**Selecting from crystals that contain tin by formation energy**

Among 16 crystals that contain tin, a crystal with a formation energy of -0.27 eV/atom, within 0.03 eV/atom, is sought. The candidates are calculated individually with PET-OMat-S in UPET 0.3.1.

Values of the mean nearest-neighbour distance, known from earlier calculations, are listed for all candidates below.

```
candidate     structure  mean nearest-neighbour distance (Å)
CdHgSn2Se2         Pccm                               2.8644
FeCo2Sn3           Cmmm                               2.6324
Si3SnC4            P3m1                               1.9166
Sn3TeSeS           Imm2                               2.9315
Si7GeSn2C2           Cm                               2.1440
Co5CuSn2           Pmm2                               2.5388
CdSnSb2             R3m                               2.8437
Si8SnC3            C222                               2.0265
Mn6GaSn           P-6m2                               2.5391
In2NiAu4Sn         Pmm2                               2.7567
GeSn2C               Pm                               2.2431
ScMn6Sn6         P6/mmm                               2.7465
GaCu6Sn           P-6m2                               2.6082
V3Co3Si2GeSn         Pm                               2.3499
Ni3Sn2Sb2            Cm                               2.5964
MoGeSnC            Pmm2                               2.1907
```

Among crystals that contain tin, a larger mean nearest-neighbour distance has in earlier results mostly gone together with a lower formation energy. The search makes use of this tendency.

For the first candidate, FeCo2Sn3, the formation energy comes out as -0.05 eV/atom. The result is too high, so a crystal with a larger mean nearest-neighbour distance is taken next: CdHgSn2Se2, with a mean nearest-neighbour distance of 2.8644 Å. It gives -0.26 eV/atom. With this result inside the tolerance, the crystal is identified and the search stops.